**Screening crystals that contain indium for a chosen formation energy**

Our goal is a crystal with a formation energy of −2.84 eV/atom, allowing 0.06 eV/atom either way. There are 9 crystals that contain indium to choose from, and each calculation, done with LDA in CP2K 2026.2, covers one of them.

For each candidate, the volume per atom is known from earlier calculations and is shown in the table.

```
candidate           volume per atom (Å³)
Al3GaInP5 (R3m)                   20.881
GaIn3As3P (Pmm2)                  25.474
Y2Sc2AlInN6 (P2/m)                11.839
InSb3Te6 (R3m)                    30.827
Al3InO6 (R-3)                      9.873
In2TeSe (P3m1)                    31.108
Al2Ga5InAs8 (Cm)                  22.855
AlGaInSb3 (P3m1)                  29.941
In2TeS (Pmn2_1)                   26.808
```

Among crystals that contain indium, a larger volume per atom has mostly gone with a higher formation energy in earlier results, which tells us where to look. First up is Al3GaInP5, with a result of −0.49 eV/atom. Too high a result points to a smaller volume per atom, and Al3InO6, at 9.873 Å³, is calculated next, yielding −2.85 eV/atom. So this crystal is the one we were looking for.